Which share of C replaced by Ge brings the mean nearest-neighbour distance of C (diamond) to 2.1487 Å, within 0.0200 Å? Calculations with MACE-MPA-0, done in MACE 0.3.16, settle this. Runs are possible only at 0, 25, 62.5, 75 and 100 %.

The search starts at 62.5 %. The result is 2.0896 Å. Below the target. One point gives no direction. Second run at 100 %: 2.4765 Å. Since the target lies between the results at 62.5 % and 100 %, the next run is at 75 %. It gives 2.1387 Å. The target 2.1487 Å is met within the tolerance. The search ends here. An interpolation between runs gives about 75.7 % for exactly 2.1487 Å.

Below is the full list of runs, in the order they were carried out.

```
share replaced (%)  mean nearest-neighbour distance (Å)
62.5                                             2.0896
100                                              2.4765
75                                               2.1387
```